The question here is which of 10 crystals of three elements has a minimum optical phonon frequency of 50.6 cm⁻¹, within 3.0 cm⁻¹. The minimum optical phonon frequency is calculated with PET-OMat-S in UPET, one candidate at a time. We already have the bulk modulus of every candidate from earlier calculations. These values are:

\begin{tabular}{lr}
\hline
candidate & bulk modulus (GPa) \\
\hline
Pd4SiGe3 (R3) & 120 \\
Ag2SnTe3 (Cmc2\_1) & 36 \\
NiCuRu (I4mm) & 197 \\
ZrVNi4 (C2/m) & 163 \\
InCuPd2 (P3m1) & 110 \\
Mg4GaNi5 (P4/m) & 96 \\
MgCd4O5 (I-4m2) & 95 \\
Al8SbP7 (Cm) & 75 \\
PdRuSi4 (R-3m) & 146 \\
InB4P5 (Cm) & 123 \\
\hline
\end{tabular}

Among crystals of three elements, a higher bulk modulus has mostly gone with a higher minimum optical phonon frequency in earlier results. We use this to pick the next candidate.

For the first candidate, Ag2SnTe3, the minimum optical phonon frequency comes out as 19.1 cm⁻¹. Too low. Moving to a higher bulk modulus, the search takes Al8SbP7, at 75 GPa, which returns 51.6 cm⁻¹. So this is the crystal that was looked for, and no further candidates need to be checked.